Goal: among 12 films with (110) faces, find one with a surface energy of 2.711 J/m² (tolerance 0.100 J/m²). Each candidate is calculated separately in SIESTA 5.4.2 at the LDA level.

The table below gives the mean nearest-neighbour distance of the candidates as found in earlier calculations.

```
candidate     crystal structure    film  mean nearest-neighbour distance (Å)
ZnTe(110)           zinc blende   6.6 Å                               2.5888
Fe2PdPt(110)               Pmmm   8.7 Å                               2.5681
ZnCdPt2(110)             P4/mmm   6.1 Å                               2.6157
CdS(110)            zinc blende  14.4 Å                               2.4725
MgO(110)              rock salt  18.0 Å                               2.0590
MgGeAs2(110)              I-42d   6.3 Å                               2.4505
InSb(110)           zinc blende   9.1 Å                               2.7997
TiN(110)              rock salt  10.4 Å                               2.0343
CdSe(110)           zinc blende   6.5 Å                               2.5911
GeSnSb2(110)              I-42d  11.5 Å                               2.8194
FeSi2(110)             fluorite   7.6 Å                               2.3010
MnFe(110)             CsCl type   5.9 Å                               2.3241
```

Guide for the choice: in earlier results for films with (110) faces, a larger mean nearest-neighbour distance mostly comes with a lower surface energy.

1. Run 1 is ZnTe(110). Result: 0.505 J/m².
2. To bring the value up, MgO(110) is chosen (mean nearest-neighbour distance 2.0590 Å, smaller). Result: 2.720 J/m².

Close enough to 2.711 J/m², so this crystal is the answer. Stopped after two runs.